The pressure giving Ba4NbInO8 (C2/m) an effective hole mass of 1.50 mₑ (within 0.03 mₑ) is sought. Each run uses PBE in CP2K. Before the runs, all structures had been relaxed with r2SCAN. Runs are available only at 0, 3, 6 and 12 GPa.

Initial setting 12 GPa, result 1.44 mₑ. Result of the first run is below the target. That run already sat at the limit of the range, so the search can only move one way. 6 GPa gives 1.57 mₑ. Neither 6 GPa nor 12 GPa gives a value within tolerance, although the target of 1.50 mₑ lies between the two results and no setting exists between them. 12 GPa is nearer, at 1.44 mₑ. Interpolated setting for the target: about 9.2 GPa.